Finding the right effective hole mass among crystals that contain lanthanum

We want a crystal with an effective hole mass of 0.584 mₑ, within 0.060 mₑ, from a list of 10 crystals that contain lanthanum. Method: SCAN, program: VASP 6.6.1, one candidate per run. All geometries had been relaxed with PBEsol before this step.

The table below gives the minimum direct gap of each candidate, taken from earlier calculations.

```
candidate     structure  minimum direct gap (eV)
LaYSe3             P3m1                     2.05
La4Zr3O12           R-3                     4.48
La2PbS4           I-42d                     2.62
LaNbPb2O6         Fm-3m                     1.90
LaScCdO4           I4mm                     2.12
RbLaHf2S6        P4/mmm                     1.12
CsLaAu4O8           I-4                     2.03
La3Y3TaNbO14         P1                     3.73
La3YSc4O12        Im-3m                     3.12
LaYTe3             P3m1                     1.28
```

In earlier results for crystals that contain lanthanum, those with a larger minimum direct gap mostly showed a larger effective hole mass. So we lean on the minimum direct gap when choosing.

We started with La3Y3TaNbO14. Its effective hole mass comes out at 1.929 mₑ. Too high, so we chose La2PbS4, with a smaller minimum direct gap of 2.62 eV. It gives 0.876 mₑ. Linear estimate: a minimum direct gap of about 2.31 eV. The nearest remaining candidate is LaScCdO4 at 2.12 eV, which gives 1.157 mₑ. The result for LaScCdO4 goes against the guide, so there is more at play than minimum direct gap. We keep going. Since the value exceeds the target, the next candidate is LaYTe3, whose minimum direct gap is smaller at 1.28 eV. Its result is 0.251 mₑ. The linear estimate points to a minimum direct gap of about 1.59 eV. Closest among the rest is LaNbPb2O6, with 1.90 eV. Result: 0.553 mₑ. That settles it: this is the crystal we were looking for.